This search looks for the strain along [0001] under uniaxial stress at which the band gap of ScAl2BiO6 (R3) hits 2.976 eV to within 0.008 eV, using PBE as implemented in VASP. Calculations can be done at -1.6, -0.8, 0, +0.8 and +1.6 %, and at no other setting.

At −1.6 % the result is 2.917 eV. Because the first run already used an extreme setting and its value was too low, the search can only move in one direction. We tried 0 % next, which gives 2.999 eV. Drawing a straight line through the last two points puts the target near −0.45 %. So we go to −0.8 %, which gives 2.958 eV. Between the neighbouring settings −0.8 % and 0 % the result passes through 2.976 eV, but neither run lands within the tolerance. The nearest is −0.8 % with 2.958 eV. A straight line between the two results puts the crossing at about −0.45 %. No setting is found.

For reference, here are all the runs from this entry, in the order they were done.

```
strain (%)  band gap (eV)
−1.6                2.917
0                   2.999
−0.8                2.958
```